We calculate the minimum optical phonon frequency of 13 crystals of space group P3m1 one by one with PBE in CP2K until one reaches 204.00 cm⁻¹ within 9.00 cm⁻¹. The following table collects the volume per atom of the candidates from earlier calculations.

```json
[
  {"candidate": "B2PN", "volume per atom (Å³)": 8.9},
  {"candidate": "Zr2HfCN2", "volume per atom (Å³)": 12.4},
  {"candidate": "Sn2PbC3", "volume per atom (Å³)": 17.7},
  {"candidate": "InBPN", "volume per atom (Å³)": 14.2},
  {"candidate": "NbCrCN", "volume per atom (Å³)": 9.8},
  {"candidate": "ScInN2", "volume per atom (Å³)": 15.4},
  {"candidate": "ZnCdHgTe3", "volume per atom (Å³)": 34.5},
  {"candidate": "GaAlN2", "volume per atom (Å³)": 11.3},
  {"candidate": "AlInSbP", "volume per atom (Å³)": 28.4},
  {"candidate": "Si5Sn3", "volume per atom (Å³)": 25.8},
  {"candidate": "YScN2", "volume per atom (Å³)": 15.7},
  {"candidate": "LiYSeO", "volume per atom (Å³)": 19.3},
  {"candidate": "Hg2SeS", "volume per atom (Å³)": 29.1}
]
```

The choice follows a trend from earlier results for crystals of space group P3m1: where the volume per atom is larger, the minimum optical phonon frequency is mostly lower.

First we calculate Hg2SeS and obtain 22.55 cm⁻¹. To bring the value up, we take GaAlN2, a crystal with a smaller volume per atom of 11.3 Å³. The result is 198.03 cm⁻¹. This is the crystal in question, and the search ends after two runs.